Locating a wanted effective hole mass among crystals of two elements

The task is to find, among 13 crystals of two elements, the one with an effective hole mass of 1.048 mₑ within 0.040 mₑ. Calculations with PBEsol in FLEUR MaX-R8.1 treat the candidates one by one. The crystal structures come from an earlier relaxation with a different method, r2SCAN. The table below lists the band gap for each candidate, taken from earlier calculations.

| candidate | structure | band gap (eV) |
|---|---|---|
| SiC | zinc blende | 1.242 |
| NaCl | rock salt | 5.044 |
| AgCl | rock salt | 0.732 |
| RbI | rock salt | 3.708 |
| CaO | rock salt | 3.553 |
| GaP | wurtzite | 1.280 |
| MgSe | rock salt | 1.763 |
| CaSe | rock salt | 1.972 |
| GaAs | zinc blende | 0.398 |
| BN | zinc blende | 4.284 |
| Na3Sb | P6_3/mmc | 0.405 |
| Li3Sb | P6_3/mmc | 0.451 |
| BeTe | zinc blende | 1.908 |

Among crystals of two elements, a larger band gap mostly goes with a larger effective hole mass, according to earlier results. The search uses this to choose candidates. The search starts with Na3Sb, whose effective hole mass comes out at 0.177 mₑ. The result falls short of the target. The search moves to a larger band gap and takes BN (4.284 eV), which gives 0.518 mₑ. That is too low, so the next candidate has a larger band gap: NaCl, with a band gap of 5.044 eV. It gives 1.239 mₑ. After three runs, the search stops with no crystal found. The results and the guiding rule give the wanted crystal a band gap between 4.284 eV and 5.044 eV, yet none of the untried candidates lies there. NaCl comes closest, with 1.239 mₑ.